Which of 12 crystals of space group R3m has a band gap of 0.493 eV, within 0.060 eV? The band gap is calculated for one candidate at a time, with PBE+D3 in VASP 6.6.1.

Each candidate comes with a known mean atomic mass:

| candidate | mean atomic mass (u) |
|---|---|
| AgInTe2 | 119.5 |
| Zn2SeS | 60.4 |
| AlInAs2 | 72.9 |
| CdSiN2 | 42.1 |
| Be3CdSeS3 | 39.3 |
| MgSiN2 | 20.1 |
| AlInAsP | 61.9 |
| B2SbP | 43.6 |
| InBP2 | 46.9 |
| MgZnO2 | 30.4 |
| InSe | 96.9 |
| Al2AsP | 40.0 |

A rule from earlier results applies to crystals of space group R3m. Those with a higher mean atomic mass mostly have a smaller band gap. So the mean atomic mass guides the choice. The first candidate is Al2AsP. Its band gap comes out at 1.317 eV. The value is above the target. Next is AlInAsP, with a higher mean atomic mass of 61.9 u. It gives 0.710 eV. By a straight line through the last two points, the target needs a mean atomic mass near 69.7 u. AlInAs2 is closest, at 72.9 u, and gives 0.478 eV. That is close enough to 0.493 eV. The search ends after three runs.